Which share of P replaced by N gives ZrP (rock salt) a longitudinal speed of sound of 7.171 km/s, within 0.060 km/s? Runs with PBEsol in VASP 6.6.1 settle this. Restrict the search to 25, 50, 75 and 100 %, since these are the only settings at which runs can be carried out.

We start at 25 % and obtain 6.810 km/s. Since the first run was already at an end of the range and came out too low, all remaining settings lie on one side. 75 % is next and gives 7.601 km/s. Linearly, the target would lie at about 48 %. The closest setting available is 50 %. It gives 7.166 km/s. That is close enough to the target, so we stop here.